Which of 12 crystals that contain cobalt has a density of 7.19 g/cm³, within 0.30 g/cm³? The density is calculated with PBEsol in VASP 6.6.1, one candidate at a time.

Before any calculation, the mean atomic mass of every candidate is at hand:

| candidate | mean atomic mass (u) |
|---|---|
| Al2FeCo4Mo (R-3m) | 55 |
| Co2PtRu2Si10 (R3m) | 53 |
| CoMo7 (Cmmm) | 91 |
| Ti2FeCo (P4/mmm) | 53 |
| MnCoPt (I4mm) | 103 |
| TaAlCoPt (P4mm) | 115 |
| CoNi2Rh3 (R32) | 81 |
| EuCo2As2 (I4/mmm) | 84 |
| Al4Co2RhRu (Pmm2) | 54 |
| TaV2Co6Ni3 (R-3m) | 68 |
| Al4CoNi2Ag (Pmmm) | 49 |
| Al4Co2NiIr (Pmm2) | 60 |

The choice of candidates draws on a trend seen in crystals that contain cobalt. There, a higher mean atomic mass mostly goes with a higher density.

The first calculation is for TaAlCoPt. It yields 14.03 g/cm³.

This is above the target. A candidate with a lower mean atomic mass should help, and Al2FeCo4Mo has one, at 55 u. Its result is 7.78 g/cm³.

The last two results define a straight line. It reaches the target at a mean atomic mass of roughly 49 u. Al4CoNi2Ag, at 49 u, is the nearest candidate left, and it gives 6.45 g/cm³.

That is too low, so the next candidate should have a higher mean atomic mass. The choice is Al4Co2RhRu, whose mean atomic mass is 54 u. It gives 7.28 g/cm³.

This crystal matches 7.19 g/cm³ closely enough. The search is over.